# Which shear strain between [0001] and [1-100] gives KNaNb2O6 (R3m) the wanted band gap

For KNaNb2O6 (R3m), we vary the shear strain between [0001] and [1-100] and calculate the band gap with PBE in VASP until it meets 2.45 eV, within 0.02 eV. The available runs cover 0, +1.2, +2.4 and +3.6 % and no other settings.

A first run at +2.4 % returns 2.35 eV. To find the direction after a result below the target, we run at 0 % and obtain 2.57 eV.

A straight line through the two latest results meets the target near +1.3 %, so the next run uses +1.2 % and returns 2.46 eV. This lies within the tolerance of the target, so the search ends here.